Screening crystals of four elements by band gap

Which of 11 crystals of four elements has a band gap of 1.05 eV, within 0.20 eV? We calculate the band gap for one candidate at a time with G0W0@r2SCAN in VASP 6.6.1. The geometries come from an earlier relaxation with r2SCAN. The mean atomic mass of every candidate is known in advance. It is listed below.

| candidate | structure | mean atomic mass (u) |
|---|---|---|
| K2TaNbO6 | Fm-3m | 44.80 |
| Ag4SiGeS6 | P1 | 60.38 |
| BaZrAl2O6 | P4/mmm | 37.85 |
| Ca3HfSnO7 | I4mm | 44.12 |
| Cu2ZnSnS4 | I-4 | 54.93 |
| Sr3HfSnO7 | I4mm | 56.00 |
| InCuSeS | Cc | 72.35 |
| BaHfAl2O6 | P4/mmm | 46.58 |
| BaTiAl2O6 | P4/mmm | 33.52 |
| Cu2HgSiS4 | I-42m | 60.50 |
| MgSn2PbTe4 | Imma | 122.42 |

Earlier results on crystals of four elements show mean atomic mass and band gap moving in opposite directions in most cases. So a higher mean atomic mass points to a smaller band gap. First comes MgSn2PbTe4, with a result of 0.40 eV. Since the value is too low, the next candidate has a lower mean atomic mass. That is InCuSeS, with 72.35 u. Its result is 0.34 eV. InCuSeS breaks the rule, since its result moved away from the target. The mean atomic mass alone does not decide. We continue. Since the value is too low, the next candidate has a lower mean atomic mass. That is Cu2HgSiS4, with 60.50 u. Its result is 1.06 eV. So this crystal is the one. The search took three runs.